One candidate at a time, LDA calculations in GPAW 26.7.0 give the density of 12 crystals of space group F-43m, until one reaches 13.91 g/cm³ within 0.40 g/cm³.

The known mean atomic mass of the candidates is as follows.

```json
[
  {"candidate": "HfAl2Ru", "mean atomic mass (u)": 83.4},
  {"candidate": "TiAlRuW", "mean atomic mass (u)": 89.9},
  {"candidate": "TaMnAlPt", "mean atomic mass (u)": 114.5},
  {"candidate": "TaW2Mo", "mean atomic mass (u)": 161.1},
  {"candidate": "BaMgFeH6", "mean atomic mass (u)": 24.8},
  {"candidate": "YInAu4", "mean atomic mass (u)": 165.3},
  {"candidate": "BaSrZrTiO6", "mean atomic mass (u)": 46.0},
  {"candidate": "ScAlCdAg", "mean atomic mass (u)": 73.1},
  {"candidate": "ScAlCdAu", "mean atomic mass (u)": 95.3},
  {"candidate": "ScAlCdCu", "mean atomic mass (u)": 62.0},
  {"candidate": "YInAg4", "mean atomic mass (u)": 105.9},
  {"candidate": "BeMoO4", "mean atomic mass (u)": 28.2}
]
```

In crystals of space group F-43m, the density is mostly higher when the mean atomic mass is higher, as earlier results show. The search uses this trend to pick candidates.

First calculated is TiAlRuW. Its density comes out as 10.55 g/cm³.

Too low. The next candidate, TaMnAlPt, has a higher mean atomic mass of 114.5 u and gives 13.59 g/cm³.

This crystal is the one that was looked for, and the search ends after two runs.